I looked for the share of Na replaced by Li at which NaBr (rock salt) has a bulk modulus of 20.74 GPa, within 0.50 GPa. The runs used PET-OMAD-S in UPET. The calculations can only be done at 0, 25, 75 and 100 %, so those are the values to pick from.

I began with a run at 75 %. It came out at 27.86 GPa. That is too high. One run doesn't tell which way to go, so I ran a second one at 25 %. It gave 21.98 GPa.

That went the right way, but not far enough. Next was 0 %, further on. It gave 20.72 GPa. This lies within the tolerance of the target. The search took three runs. Interpolating between runs, exactly 20.74 GPa would be reached at about 0.4 %.